What we set out to find was the share of N replaced by As that brought the volume per atom of BN (zinc blende) to 12.67 Å³ within 0.50 Å³, using PBE calculations in CP2K. Only the settings 0, 25, 50, 75 and 100 % are admissible for the calculations.

At 75 %, the starting point, the calculation gave 11.72 Å³. The value so far was too low. One point could not tell us the direction, so a second run at 25 % was needed, and it gave 7.84 Å³.

The last move took us away from the target, so next we tried 100 %, on the other side. The result was 14.01 Å³. So the search ended without a setting that hit 12.67 Å³. The results for 75 % and 100 % sat on either side of it, and no setting lay between those two. Neither was within the tolerance. The nearer was 75 %, giving 11.72 Å³. By linear interpolation the target would have been reached at about 85 %.

The table below lists every run described above, in the order they were made.

```
share replaced (%)	volume per atom (Å³)
75	11.72
25	7.84
100	14.01
```